**Target band gap for GaN (wurtzite) and the shear strain ε_xz that gets there**

Aim: find the shear strain ε_xz at which GaN (wurtzite) has a band gap of 1.65 eV, within 0.01 eV. The runs use PBE in the unnamed plane-wave code. For reference, the available settings are 0, +0.33, +0.67, +1, +1.33, +1.67 and +2 %, and no others.

First run at +0.67 %: 1.69 eV.

Too high so far. A second run at +0.33 % is needed to see which way to move. Result: 1.70 eV.

On a straight line through the last two results, the target would lie at about +2.03 %. The nearest setting to hand is +2 %. It gives 1.61 eV.

Drawing a straight line through the last two points puts the target near +1.26 %. We run the nearest available setting, +1.33 %, and get 1.65 eV.

This meets the target of 1.65 eV to within the tolerance, and the search ends.